**Search over biaxial strain in the (001) plane for a target volume per atom of Al2CoAg (P4/mmm)**

At which biaxial strain in the (001) plane does the volume per atom of Al2CoAg (P4/mmm) reach 13.47 Å³, within 0.01 Å³? PBEsol calculations in GPAW answer this. The answer is limited to the computed settings, which are -3.6, -2.4, -1.2 and 0 %.

The search begins at 0 % with a result of 13.68 Å³.

The value so far is too high. Since stretching a crystal usually gives it more volume, the next run uses −1.2 %, which gives 13.62 Å³.

Drawing a straight line through the last two runs puts the target near −4.2 %. The closest available setting is −3.6 %, which gives 13.47 Å³.

This value is close enough to 13.47 Å³, so no further runs are needed. Total: three runs.